Calculations with HSE06 in the unnamed plane-wave code were run for WO3 (P4/ncc) to find the strain along [110] under uniaxial stress giving a volume per atom of 13.964 Å³, within 0.040 Å³. Calculations were possible only at -3, -1.5, 0, +1.5 and +3 %, so the search was restricted to these settings.

We started at 0 %, which gave 13.722 Å³. The result was too low, and it is known that stretching a crystal usually gives it more volume. The search therefore moved to +1.5 %, which gave 13.947 Å³. This was close enough to the target, and we stopped the search at that point.